For MnFe2Co (Cmmm), the mean nearest-neighbour distance depends on the biaxial strain in the (100) plane. The aim is a mean nearest-neighbour distance of 2.454 Å, within 0.002 Å. We calculate it with PBEsol in SIESTA 5.4.2. Runs are possible at 0, +1.5, +3 and +4.5 %, and at no other setting.

The first run, at +3 %, gives 2.439 Å.

The current value is too low. We recall that stretching a crystal usually moves its atoms apart. This points to +4.5 % as the next setting, and the calculation gives 2.454 Å.

The result is close enough to 2.454 Å. The search is complete after two runs.